Selecting one of the crystals that contain antimony by its effective electron mass

Our task is to find, among 10 crystals that contain antimony, a crystal whose effective electron mass equals 0.25 mₑ within 0.02 mₑ. Calculations with GLLB-SC in GPAW 26.7.0 are carried out for one candidate at a time. The crystal structures used here had previously been relaxed with r2SCAN+D3(BJ). The table below lists the minimum direct gap of the candidates, as obtained in earlier calculations.

| candidate | structure | minimum direct gap (eV) |
|---|---|---|
| BiSb3Te6 | Pm | 0.7 |
| Bi3SbTe5S | Cm | 0.7 |
| SbI3 | P6_3 | 3.0 |
| Bi3SbTe6 | Pm | 0.8 |
| Sb4Se3S3 | Pmn2_1 | 1.9 |
| BiSbTe3 | C2/m | 0.6 |
| BiSbS2I2 | Pmn2_1 | 2.9 |
| Sb2O3 | Fd-3m | 5.2 |
| SbTeI | P2_1/c | 1.7 |
| BiSb3Se6 | Cm | 0.5 |

The choice is guided by a tendency seen in earlier results for crystals that contain antimony: a larger minimum direct gap mostly goes with a larger effective electron mass.

We begin with Sb4Se3S3, for which the calculation gives 0.43 mₑ.

This is too high, so a crystal with a smaller minimum direct gap is taken next: BiSb3Se6, with a minimum direct gap of 0.5 eV. It gives 0.15 mₑ.

A straight line through the last two results puts the target at a minimum direct gap of about 1.0 eV. Of the remaining candidates, Bi3SbTe6 comes nearest (0.8 eV), and it gives 0.13 mₑ.

The result for Bi3SbTe6 does not follow the expected tendency, moving away from the target. We conclude that the minimum direct gap is not all that counts and carry on. As the result is too low, we proceed to SbTeI, whose minimum direct gap of 1.7 eV is larger. The calculation gives 0.24 mₑ.

The value is within the tolerance of the target, and this crystal is the one sought.